## Band gap of Pb2SeS (P4/mmm) as a function of shear strain between [001] and [110]

For Pb2SeS (P4/mmm), the shear strain between [001] and [110] is sought at which the band gap equals 0.576 eV to within 0.008 eV. The runs are done with HSE06 in VASP 6.6.1. The available settings are limited to 0, +1.5, +3 and +4.5 %.

A first calculation at 0 % yields 0.730 eV.

With the extreme setting, the first result was too high. The search therefore continued on the one remaining side with +3 %, which gave 0.646 eV.

A straight line through the last two runs reaches the target at about +5.5 %. The nearest available setting, +4.5 %, gives 0.574 eV.

The target of 0.576 eV is met within the tolerance, and the search is complete.

The following table gives every run described above, in order of execution.

| strain (%) | band gap (eV) |
|---|---|
| 0 | 0.730 |
| 3 | 0.646 |
| 4.5 | 0.574 |